# A target volume per atom among crystals that contain cobalt

The question is which of 12 crystals that contain cobalt has a volume per atom of 13.406 Å³. A tolerance of 0.100 Å³ is allowed. Each candidate is calculated one at a time with PET-OMat-S in UPET.

The mean atomic mass is known for all candidates. The table gives it.

```
candidate           mean atomic mass (u)
CoNiPt2 (Cmmm)                     126.9
Fe2Co4SiPb (R-3m)                   72.8
CoCu3 (Pmmm)                        62.4
VCo6Ge6 (P6/mmm)                    64.6
FeCoNi6B4 (Amm2)                    42.5
Hf4Co7Ge6 (Im-3m)                   91.9
NbCo2Pt (Heusler)                  101.5
VCo4Mo3Si4 (P-43m)                  57.2
Hf3VCo4 (Im-3m)                    102.8
CoNiPtSi3 (R3m)                     66.2
CoNi2Cu (P-6m2)                     60.0
LuCo6Ge6 (P6/mmm)                   74.2
```

Earlier results for crystals that contain cobalt show a pattern. Those with a higher mean atomic mass mostly have a larger volume per atom. This guides the choice.

The first calculation is for FeCoNi6B4. It yields 8.746 Å³. The result lies below the target. So we move to a higher mean atomic mass. Hf3VCo4, with 102.8 u, gives 14.946 Å³. Draw a straight line through the last two points. It meets the target near a mean atomic mass of 87.8 u. Hf4Co7Ge6 is closest, at 91.9 u, and yields 14.179 Å³. The linear estimate from the last two results is a mean atomic mass of about 80.9 u. The closest remaining candidate is LuCo6Ge6, with 74.2 u. Its result is 13.430 Å³. This matches the target of 13.406 Å³. The crystal sought is found after four runs.